Using UPET and PET-OMat-S, we sought the biaxial strain in the (010) plane at which the volume per atom of CoAuAs2S2 (P2_1) comes to 16.674 Å³, with a tolerance of 0.060 Å³. The calculations are limited to -3, -1.5, 0, +1.5 and +3 %.

First result: 17.240 Å³, at 0 %. The value so far is too high. Since stretching a crystal usually gives it more volume, the next setting is -3 %, which gives 16.680 Å³. The target, 16.674 Å³, is met within tolerance, and the search ends.